### Finding the strain along [010] under uniaxial stress that gives Zr3HfO8 (Pmm2) a chosen mean nearest-neighbour distance

For Zr3HfO8 (Pmm2), we search for the strain along [010] under uniaxial stress at which the mean nearest-neighbour distance equals 2.0671 Å within 0.0005 Å. All runs use PBEsol in VASP. The set of possible settings consists of -2.4, -1.6, -0.8 and 0 % and nothing in between.

We start at 0 % and obtain 2.0702 Å. We know that stretching a crystal usually moves its atoms apart. With the current value too high, this points to −1.6 %, which yields 2.0636 Å. Through the last two results, a straight line hits the target near −0.75 %. At −0.8 %, the nearest setting we can use, we get 2.0668 Å. With this run the target 2.0671 Å is met within the tolerance. The search is complete after three runs.